Here's the question: at which biaxial strain in the (110) plane does the volume per atom of LuH2 (fluorite) reach 10.514 Å³, to within 0.020 Å³? We answer it with r2SCAN calculations in VASP. Our options for the calculation are -0.75, 0, +0.75 and +1.5 %. Any answer has to be one of these.

The first run, at 0 %, gives 10.439 Å³. We are too low at this point. The physics helps here: stretching a crystal usually gives it more volume. So we move to +0.75 %, and that gives 10.559 Å³. Between 0 % and +0.75 % the result crosses 10.514 Å³, but those are neighbouring settings and neither lands within the tolerance. We stop here. The best we have is +0.75 %, giving 10.559 Å³, and a linear estimate puts the crossing at about +0.47 %.